At which pressure does the volume per atom of CuIrWMo (Pmm2) come to 13.41 Å³, within 0.07 Å³? Calculations with PBEsol, carried out in Quantum ESPRESSO, are used to answer this. A run may be performed at each of the settings 0, 5, 10 and 20 GPa, but at no other setting.

At 0 GPa, the first calculation yields 14.07 Å³.

The current value is too high. It is known that pressure lowers the volume per atom, so the search continues with 5 GPa, which yields 13.85 Å³.

The direction was correct but the step was insufficient. At 10 GPa, further along, the result is 13.64 Å³.

Taking the last two runs and assuming a straight line, the target is expected near 15.5 GPa. The nearest possible setting is 20 GPa, and it gives 13.27 Å³.

Neither 10 GPa nor 20 GPa gives a result within the tolerance, although the target of 13.41 Å³ lies between them and they are neighbours among the available settings. The nearer one is 20 GPa, with 13.27 Å³. By linear interpolation, the target would be reached at about 16.2 GPa.